The question was at which biaxial strain in the (100) plane the strain normal to the plane of TiPt3Se8 (C2/m) reaches 3.86 %, within 0.50 %. It was answered by calculations with r2SCAN+D3(BJ) in VASP. Calculations are restricted to the settings -2.4, -1.2, +1.2 and +2.4 %, and no others can be run.

A value of 2.57 % was obtained from the first run, at -1.2 %.

It is known that a crystal that is stretched in a plane usually gets thinner across it. With the current value too low, the search was therefore moved to -2.4 %, where 4.91 % was found.

The search ended without a suitable setting. The results for -2.4 % and -1.2 %, which are neighbours among the available settings, enclose the target of 3.86 %, yet both lie outside the tolerance. -2.4 % comes closest, at 4.91 %, and linear interpolation between the two gives about -1.9 % for the target.